Choice of the share of Ru replaced by Fe for a prescribed lattice parameter a of RuSi (P2_13)

Objective: the share of Ru replaced by Fe at which RuSi (P2_13) has a lattice parameter a of 4.694 Å, to within 0.002 Å. Method: r2SCAN+rVV10 as implemented in the unnamed plane-wave code. Calculations are available only at the following settings: 0, 3.12, 6.25 and 12.5 %.

The search starts at 12.5 %, giving 4.663 Å. With the first result, obtained at the end of the range, lying below the target, the remaining candidates all lie on one side. 3.12 % follows and yields 4.687 Å. A straight line through the last two runs reaches the target at about 0.4 %. The nearest available setting, 0 %, gives 4.694 Å. The target of 4.694 Å is thus reached within tolerance after three runs.